**Locating a crystal with a given lattice parameter b among crystals of space group Immm that contain palladium**

Which of 10 crystals of space group Immm that contain palladium has a lattice parameter b of 3.79 Å, within 0.06 Å? This is found by calculations with r2SCAN in VASP, one candidate at a time. Known values of mean atomic mass are given for all candidates in the following table.

```
candidate     mean atomic mass (u)
Co2Pd3Si10                    47.9
PdPb2O3                       94.8
Ba2PdO3                       71.5
CuPd3Sn2                     103.4
Sr2PdSe3                      86.4
Sr2PdS3                       63.0
Ag2PdO2                       70.8
Co2NiPd2Si10                  44.7
Sr2PdO3                       54.9
VPd2                          87.9
```

The choice is guided by earlier results for crystals of space group Immm that contain palladium. In these, a higher mean atomic mass mostly went with a smaller lattice parameter b. First, Sr2PdO3 is calculated. The result is 4.00 Å. This is too high. So a crystal with a higher mean atomic mass is taken next: Sr2PdS3, with 63.0 u. It gives 4.67 Å. For Sr2PdS3, the value moved the wrong way. The mean atomic mass is therefore not the only factor. The search goes on. Since the result is too high, we choose VPd2, whose mean atomic mass of 87.9 u is higher. The calculation gives 3.77 Å. This crystal meets the requirement. The search is finished after three runs.